**Which of the crystals of four elements has the wanted volume per atom?**

Here it is shown how one of 11 crystals of four elements can be found with a volume per atom within 0.6 Å³ of 25.8 Å³. Each calculation is made with PBE in CP2K and covers a single candidate. Each candidate has a known mean atomic mass, and these values are listed in the following table.

| candidate | structure | mean atomic mass (u) |
|---|---|---|
| Hf3Fe3Ge2Pb | P-62m | 117.3 |
| GaIn2AsP2 | P3m1 | 72.7 |
| TaNiSiGe | Pm | 85.1 |
| Mg2HfTiO6 | R3m | 37.1 |
| Cs2Sn2Br3Cl3 | P-4m2 | 84.9 |
| CrW2TeO12 | Pm | 46.2 |
| AlGaIn2As4 | Fmm2 | 78.3 |
| La2BiClF2 | P4mm | 93.4 |
| ZrHfTi2O8 | P1 | 41.1 |
| Sc2InBN4 | R-3m | 33.9 |
| InSbSe2O2 | Cmmm | 71.1 |

Earlier results for crystals of four elements show that those with a higher mean atomic mass mostly have a larger volume per atom. This is used to guide the choice of the next candidate.

The calculation is first made for CrW2TeO12, giving 14.4 Å³. A higher mean atomic mass should bring the value up, so AlGaIn2As4 is chosen, with 78.3 u. Its result is 26.7 Å³. By a linear estimate through the last two points, a mean atomic mass of about 76.0 u would be needed. Of the candidates not yet calculated, GaIn2AsP2 comes nearest, at 72.7 u, and its result is 25.8 Å³. This crystal is therefore the one that was looked for, and the search is complete.